### Setting the lattice parameter a of SnGeSiC (Pmm2) through the choice of pressure

For SnGeSiC (Pmm2), the pressure giving a lattice parameter a of 3.122 Å within 0.009 Å is located with PBEsol calculations in VASP. Runs exist for 0, 5, 10 and 20 GPa and for no other setting.

The calculation at 0 GPa comes first and gives 3.145 Å. Because pressure usually shortens the lattice parameters, a value that is too high calls for 5 GPa. This gives 3.102 Å. No setting meets the tolerance. The target 3.122 Å lies between the results for the neighbouring settings 0 GPa and 5 GPa, and neither is close enough. The closest is 5 GPa, with 3.102 Å. Linear interpolation reaches the target at about 2.7 GPa.